This search covers 12 crystals of four elements. The goal is an effective electron mass of 0.285 mₑ, within 0.040 mₑ. Candidates are calculated one at a time with PBEsol in FLEUR MaX-R8.1. These calculations start from structures relaxed with PBE.

Earlier calculations give the minimum direct gap of every candidate. These values are listed below.

| candidate | structure | minimum direct gap (eV) |
|---|---|---|
| GaInHgTe4 | I-4 | 0.532 |
| AlInCdO4 | R3m | 1.004 |
| Sc2Ga2InN5 | R-3m | 1.371 |
| KLi2AuO2 | I4mm | 3.134 |
| AlGaAg2Se4 | I-4 | 0.541 |
| Ba3Ti2SnO9 | P4/mmm | 1.938 |
| ScInCu2O4 | P-3m1 | 0.879 |
| CsPbI2Cl | Pmmm | 2.352 |
| Sr2MgWO6 | I4/m | 2.960 |
| RbSrIBr2 | P4/mmm | 3.764 |
| LiSn2BiO6 | P4/mmm | 2.495 |
| MgZnIn4O8 | F-43m | 1.397 |

Earlier data on crystals of four elements help here. In these, the effective electron mass is mostly larger where the minimum direct gap is larger. This tells us which candidate to try. The first candidate is MgZnIn4O8. Its effective electron mass comes out as 0.194 mₑ. The last result is too low. We therefore try CsPbI2Cl, whose minimum direct gap of 2.352 eV is larger. This gives 0.752 mₑ. We are above the target. Next is Ba3Ti2SnO9, with a smaller minimum direct gap of 1.938 eV. Its result is 0.649 mₑ. The search ends here without a match. Based on the results so far and the rule that guided the search, the wanted crystal should have a minimum direct gap between 1.397 eV and 1.938 eV. None of the untried candidates has a minimum direct gap in that range. The closest result was that of MgZnIn4O8, with 0.194 mₑ. The search took three runs in total.